Calculations with Stillinger-Weber in LAMMPS are used to determine the strain along [0001] under uniaxial stress at which CdZnS2 (R3m) attains a mean nearest-neighbour distance of 2.3821 Å, to within 0.0004 Å. The calculations, however, can be carried out only at the settings -2.4, -1.6, -0.8 and 0 %, and the answer must therefore be sought among these values.

A first calculation at 0 % yields 2.3855 Å. It is known that stretching a crystal usually moves its atoms apart. With the current value too high, this fixes the side on which the search must continue, and the run with −0.8 % returned 2.3821 Å. This meets the target 2.3821 Å within the tolerance, which concludes the search after two runs.